This section searches 14 point defects in crystals that contain tin for a maximum gap near the Fermi level of 0.66 eV, within 0.09 eV. Calculations are done individually with VASP 6.6.1, using PBEsol. Values of distance to the site's neighbours for each candidate, from earlier calculations, are listed below.

```
candidate   crystal structure                      defect  mean distance to neighbours (Å)
HfSi2SnO8               I-4m2  Al-doped, cell of 36 atoms                             1.74
TiSn4S10                    –               10% Cl, sheet                             2.65
Cu2ZnSnSe4              I-42m  As-doped, cell of 40 atoms                             2.55
Sr2SnS4                  Ama2  Ga-doped, cell of 28 atoms                             2.29
MgCdSn2O6                  R3                    12.5% In                             2.18
Sn2SeS3                  Imm2  Al-doped, cell of 24 atoms                             2.50
Si5GeSn2                P-42m  In-doped, cell of 32 atoms                             2.57
SiGeSnN4                   Pm  Sb-doped, cell of 28 atoms                             2.08
SiSn                      R3m  Al-doped, cell of 30 atoms                             2.53
Ba3Hf2SnO9             P4/mmm                     11.1% N                             2.12
Si3SnO8                  Pmmm  Sb-doped, cell of 36 atoms                             2.03
ZnAg2SnTe4                I-4  In-doped, cell of 32 atoms                             2.80
GeSnBi4Se8                  –               25% Pb, sheet                             3.04
GeSnO4                P-42_1m  Ga-doped, cell of 24 atoms                             1.99
```

In earlier results for point defects in crystals that contain tin, distance to the site's neighbours and maximum gap near the Fermi level mostly change in opposite directions. Candidates are chosen accordingly.

Starting with Ga-doped GeSnO4, the result is 1.32 eV. Since the value is above the target, Ga-doped Sr2SnS4 is chosen next for its larger distance to the site's neighbours of 2.29 Å. It yields 2.42 eV. The result for Ga-doped Sr2SnS4 does not follow the trend in distance to the site's neighbours. The search is continued with this in mind. Since the value is above the target, In-doped ZnAg2SnTe4 is chosen next for its larger distance to the site's neighbours of 2.80 Å. It yields 0.20 eV. From a straight line through the two most recent results, the target lies at a distance to the site's neighbours of about 2.69 Å. The next run is therefore TiSn4S10 with 10% Cl (distance to the site's neighbours 2.65 Å), giving 0.69 eV. The crystal therefore matches the target, and no further candidates are needed.